This search concerned the pressure needed for FeCo (CsCl type) to reach a mean nearest-neighbour distance of 2.4408 Å, within 0.0020 Å. The mean nearest-neighbour distance was calculated with rSCAN, using VASP 6.6.1. Runs were possible at 0, 3, 6 and 12 GPa and at no intermediate or further settings.

A first run was made at 0 GPa and gave 2.4529 Å. The value so far was too high. Since pressure usually brings the atoms closer together, the next run used 6 GPa, which gave 2.4301 Å.

A linear estimate from the last two runs put the target at about 3.2 GPa, so the next run was made at the nearest available setting, 3 GPa. It gave 2.4411 Å. That value was close enough to 2.4408 Å, and no further runs were made. In total the search took three runs.

The runs were recorded as follows, listed in the order of execution.

| pressure (GPa) | mean nearest-neighbour distance (Å) |
|---|---|
| 0 | 2.4529 |
| 6 | 2.4301 |
| 3 | 2.4411 |